AlRu3W3Si2 (P-62m): finding the right pressure for a target lattice parameter a

Here's the question. At what pressure does the lattice parameter a of AlRu3W3Si2 (P-62m) reach 6.15 Å, within 0.01 Å? We answer it with PET-OMat-S calculations in UPET 0.3.1. The choices are 0, 2, 4 and 8 GPa. Those are the only settings we can run.

At 0 GPa, the result is 6.21 Å. That's our starting point. Right now we are too high. Here is the physics: pressure usually shortens the lattice parameters. That points to 4 GPa. The result is 6.18 Å.

Put a straight line through those two points. The target sits at roughly 8.0 GPa. We run 8 GPa, the nearest setting, and get 6.15 Å. Target met. At 8 GPa the result is 6.15 Å, after three runs in total.

Let's put all the runs in one table, first to last.

```
pressure (GPa)	a (Å)
0	6.21
4	6.18
8	6.15
```